Looking among 10 crystals of space group P-3m1 for a product of resistivity and mean free path of 9.50 ×10⁻¹⁶ Ω m² within 0.30 ×10⁻¹⁶ Ω m². Product of resistivity and mean free path is calculated for one candidate at a time, with r2SCAN in the unnamed plane-wave code.

The volume per atom of each candidate is known from earlier calculations.

| candidate | volume per atom (Å³) |
|---|---|
| Hf2TiC3 | 11.727 |
| Zr2WN3 | 11.322 |
| CuAgSn2 | 20.850 |
| Al3CoNi2 | 11.603 |
| CaAl2Ga2 | 22.353 |
| Al3NiRh2 | 12.833 |
| LaAl2As2 | 22.679 |
| TiTaN2 | 10.291 |
| Ga3Pt2 | 16.364 |
| Nb3C2 | 13.084 |

For crystals of space group P-3m1, earlier results link a larger volume per atom mostly to a larger product of resistivity and mean free path, which guides the next choice.

The first candidate, Nb3C2, gives 12.53 ×10⁻¹⁶ Ω m². To bring the result down, TiTaN2 was tried, having a smaller volume per atom of 10.291 Å³. It gives 9.56 ×10⁻¹⁶ Ω m². This is the crystal sought, found after two runs.